Using HSEsol in the unnamed plane-wave code, the band gap is calculated for one candidate after another, in order to find which of 14 crystals that contain indium reaches 2.4 eV within 0.1 eV. The crystal structures had been relaxed with PBE before these calculations. The table below lists the mean atomic mass of each candidate, which is already known.

```
candidate     structure  mean atomic mass (u)
InMo3Te3         P6_3/m                112.21
AlGaIn2N4           I-4                 47.80
AlInO3               R3                 37.96
AlGaIn3P3N2          Cm                 56.21
InCuSe2           I-42d                 84.08
GaIn2N3              Cm                 56.90
In4As3P            Cmm2                 89.38
ScAlIn2N4          P2/m                 44.70
ScAl2Ga2InN6         Cm                 36.44
Al2GaInSb4           Cm                 90.69
InGaZnO4            R3m                 44.85
ZnIn2PbO6         P-6m2                 59.82
Sc2InN3           P-3m1                 41.13
Ga3In2N5           R-3m                 50.88
```

Among crystals that contain indium, the band gap has in earlier results mostly fallen as the mean atomic mass rises, and the search is guided accordingly.

The first crystal calculated is InGaZnO4, with a result of 2.7 eV. The value is too high. Taking Ga3In2N5 next, whose mean atomic mass is 50.88 u and thus higher, gives 1.3 eV. As the value falls short of the target, the next candidate should have a lower mean atomic mass. This is AlGaIn2N4, at 47.80 u, which gives 1.9 eV. Since the required mean atomic mass should lie between 44.85 u and 47.80 u, as the results and the guiding rule indicate, and since no untried candidate has a mean atomic mass in that interval, the search closes without a result. The closest value found was InGaZnO4's, 2.7 eV.